A net spin moment per atom of 0.38 μB, within 0.06 μB, is sought among 12 films with (001) faces. For this purpose, the candidates are calculated individually with the unnamed code at the PBEsol level.

For each candidate, the mean nearest-neighbour distance has been obtained in earlier calculations. These values are collected in the table below.

| candidate | crystal structure | film | mean nearest-neighbour distance (Å) |
|---|---|---|---|
| Co2Ni2PtRu(001) | – | 10 Å, Ru at the surface | 2.49 |
| LaMnSi2(001) | Cmcm | 10.0 Å | 2.52 |
| GaMo4Se8(001) | F-43m | 10.1 Å | 2.43 |
| Co3Rh(001) | – | 14 Å, Rh at the surface | 2.45 |
| FeCoMoB4(001) | – | 12 Å, Co at the surface | 1.92 |
| CoRuSi2(001) | P2_1 | 13.7 Å | 2.32 |
| TiCr2S4(001) | C2/m | 5.3 Å | 2.31 |
| MnReGe2(001) | P2_1 | 14.4 Å | 2.39 |
| CoRh(001) | – | 8 Å, Co at the surface | 2.49 |
| SrNiO2(001) | Cmcm | 5.6 Å | 2.01 |
| Mn4Fe9Pd2(001) | – | 13 Å, Pd at the surface | 2.41 |
| FeNi(001) | Pmma | 4.3 Å | 2.40 |

For films with (001) faces, a larger mean nearest-neighbour distance has been found in earlier results to go mostly with a larger net spin moment per atom, and the selection was guided accordingly.

1. For CoRuSi2(001), the first candidate, the net spin moment per atom is calculated to be 0.06 μB.
2. This result is too low, so a crystal with a larger mean nearest-neighbour distance is taken next: Mn4Fe9Pd2(001), with a mean nearest-neighbour distance of 2.41 Å. It gives 1.67 μB.
3. Since the value is too high, the search moves to a smaller mean nearest-neighbour distance. For MnReGe2(001), with 2.39 Å, 0.42 μB is obtained.

This crystal is thus the one sought, and no further candidates were calculated. In total, three runs were made.